To find which of 16 crystals of space group Pmm2 has a maximum zone-centre phonon frequency without LO shift of 390 cm⁻¹, within 8 cm⁻¹, we run PET-OMat-S calculations in UPET on one candidate at a time.

Earlier calculations give the mean nearest-neighbour distance of each candidate:

```
candidate,mean nearest-neighbour distance (Å)
Ni2Pt2WMo3,2.694
Be3BiSb,2.507
ScHf2V,2.985
MgMnTeSe,2.624
MnFeCoNi5,2.478
TaNbAl4Co6,2.540
MnFe2Ni5Pt4,2.566
Na4Cr4As3P,2.639
Mn2FeNi4Pt,2.527
Nb4Zn3Al6Si3,2.650
NiCu2Ag3Sn2,2.733
Si5Ge6Sn,2.440
Li2TiPbSe4,2.643
Cd3HgSe2S2,2.613
Cu2AgPt,2.665
MgCdPCl,2.498
```

In earlier results for crystals of space group Pmm2, the maximum zone-centre phonon frequency without LO shift mostly falls as the mean nearest-neighbour distance rises, so a larger mean nearest-neighbour distance points to a lower maximum zone-centre phonon frequency without LO shift. This guides our choice.

1. First comes ScHf2V: 202 cm⁻¹.
2. That is too low, so the next crystal should have a smaller mean nearest-neighbour distance: Nb4Zn3Al6Si3, with 2.650 Å. It gives 373 cm⁻¹.
3. The last two results give a linear estimate of about 2.617 Å for the mean nearest-neighbour distance. Of the remaining crystals, Cd3HgSe2S2, at 2.613 Å, is nearest, and it gives 259 cm⁻¹.
4. The rule of thumb fails for Cd3HgSe2S2: its result moved away from the target. The mean nearest-neighbour distance is not the whole story, so we go on. Since the value is too low, the next candidate has a smaller mean nearest-neighbour distance: Si5Ge6Sn with 2.440 Å, giving 393 cm⁻¹.

Si5Ge6Sn meets the target with 393 cm⁻¹, after four runs.